The target is a volume per atom of 23.81 Å³ for BaNiTeS (Pmm2), within 0.08 Å³, and the setting to find is the pressure. The runs used PBEsol in VASP. Runs are possible only at 0, 1, 2 and 4 GPa.

Run one, at 0 GPa: 24.67 Å³. The value so far is too high. Since pressure lowers the volume per atom, the next run was 1 GPa, which gave 24.21 Å³.

The linear estimate from the last two runs is about 1.9 GPa. The closest setting available is 2 GPa, giving 23.81 Å³. This meets the target of 23.81 Å³ within the tolerance, and the search stops after three runs.

For reference, the full list of runs, oldest first:

```
pressure (GPa)  volume per atom (Å³)
0                              24.67
1                              24.21
2                              23.81
```